The task is to find the shear strain between [010] and [100] at which Al2GaIn2Sb5 (Imm2) has a minimum direct gap of 0.247 eV, within 0.004 eV. Calculations with TPSS, run in VASP 6.6.1, provide the answer. Before these calculations, the crystal structures were relaxed with PBE. The available runs cover 0, +1.5, +3 and +4.5 % and nothing in between.

Starting from +3 %, the calculation gives 0.213 eV. The result lies below the target, and one run cannot tell whether to raise or lower the setting. A second run at +4.5 % probes this and gives 0.177 eV. A straight line through the last two runs reaches the target at about +1.6 %. The nearest available setting is +1.5 %, which gives 0.245 eV. The value meets the target of 0.247 eV within the tolerance. The search is complete after three runs.